This search aims to find the share of Ag replaced by Na at which AgCl (rock salt) attains a mean nearest-neighbour distance of 2.806 Å, to within 0.004 Å, using PBEsol calculations in Quantum ESPRESSO. Only the settings 0, 25, 50 and 100 % were available for the calculations, and any answer must be drawn from them.

The search opens with a run at 25 %, which gives 2.736 Å. That value falls short of the target, but one run alone does not tell which way to move, so we add a run at 0 %, which gives 2.723 Å. Since the last change took the result further from the target, we try 50 % on the other side and obtain 2.747 Å. The last step went the right way but not far enough, so the next run is at 100 %, further on. It gives 2.804 Å. This meets the target of 2.806 Å within the tolerance, and the search stops.

The table below lists every run described above, in the order in which it was made.

| share replaced (%) | mean nearest-neighbour distance (Å) |
|---|---|
| 25 | 2.736 |
| 0 | 2.723 |
| 50 | 2.747 |
| 100 | 2.804 |